Searching crystals of space group Fd-3m that contain oxygen for a target formation energy

The question here is which of the 11 crystals of space group Fd-3m that contain oxygen comes to a formation energy of -0.707 eV/atom, to within 0.090 eV/atom. Calculations are done one candidate at a time, with PBE in GPAW 26.7.0. Earlier calculations give the following values of mean nearest-neighbour distance for the candidates:

```
candidate  mean nearest-neighbour distance (Å)
SnO2                                     1.925
MnO2                                     1.929
Ta2Zn2O7                                 2.041
Ca2Ta2O7                                 2.070
NiO2                                     1.886
Y2Ti2O7                                  2.033
CsCr2O6                                  1.979
CsW2O6                                   2.094
Co3O4                                    1.933
Y2Zr2O7                                  2.138
CsMo2O6                                  2.085
```

The choice was guided by earlier results for crystals of space group Fd-3m that contain oxygen: where the mean nearest-neighbour distance is larger, the formation energy is mostly lower.

The search begins with Y2Ti2O7, whose formation energy comes out at -3.329 eV/atom. Too low. Moving to a smaller mean nearest-neighbour distance, the search takes NiO2, at 1.886 Å, which returns -0.672 eV/atom. That matches -0.707 eV/atom closely enough, so the search stops after two runs.